### Finding the biaxial strain in the (001) plane at which FeNiN (P4/mmm) reaches a target volume per atom

Exercise: at which biaxial strain in the (001) plane does the volume per atom of FeNiN (P4/mmm) reach 9.923 Å³, within 0.010 Å³? Calculations with PBE in VASP answer this. The available settings are limited to 0, +0.5, +1 and +1.5 %.

At +1 %, the first run gives 9.853 Å³.

The value is too low. We know that stretching a crystal usually gives it more volume, so +1.5 % is the setting to try, and it yields 9.928 Å³. The result meets the target 9.923 Å³ within the tolerance, so no further run is needed.